We want the pressure that brings the density of YAl2 (cubic Laves) to 4.011 g/cm³, with a tolerance of 0.004 g/cm³. To find it, we run calculations with r2SCAN in VASP at several settings. Only the settings 0, 0.5, 1 and 2 GPa are open to us, so we work with these.

The first run, at 0 GPa, gives 3.923 g/cm³. So far the result is too low. Here it helps that pressure raises the density. Following that, we move to 1 GPa, which gives 3.968 g/cm³. Drawing a straight line through the last two points, we expect the target near 1.96 GPa. We run the closest setting, 2 GPa, and get 4.012 g/cm³. That is within the tolerance of the target, so no further runs are needed.